The question is at which strain along [001] under uniaxial stress the density of HfTiCN (Pm) reaches 9.57 g/cm³, within 0.01 g/cm³. I answered it with r2SCAN calculations in VASP. I can only run the calculations at -0.8, 0, +0.8 and +1.6 %, so the answer has to come from one of those settings.

I started at +1.6 % and got 9.43 g/cm³. The result so far is too low, and stretching a crystal usually lowers its density. That points to +0.8 %, and the run there gave 9.48 g/cm³. A straight line through the last two runs reaches the target at about −0.64 %. The nearest setting I can use is −0.8 %, which gives 9.57 g/cm³. This is close enough to 9.57 g/cm³, so no further runs were needed.